Tuning the volume per atom of BaCaZr2O6 (Imm2) by strain along [100] under uniaxial stress

Calculations with rigid-ion Morse in LAMMPS were used to locate the strain along [100] under uniaxial stress at which the volume per atom of BaCaZr2O6 (Imm2) came to 13.928 Å³, within 0.009 Å³. Only the settings -2.25, -1.5, -0.75 and 0 % were available for the calculations.

The first run, at 0 %, gave 14.037 Å³. The next step followed from the fact that stretching a crystal usually gives it more volume. Given that the value so far was too high, −1.5 % was evaluated and produced 13.947 Å³. Since the last change was in the correct direction but too small, we continued to −2.25 % and obtained 13.903 Å³. No available setting met the target. The target of 13.928 Å³ lay between the results for −2.25 % and −1.5 %, which are neighbouring settings, but neither result fell within the tolerance. The closest was −1.5 %, with 13.947 Å³. Linear interpolation between the two results placed the target at about −1.82 %.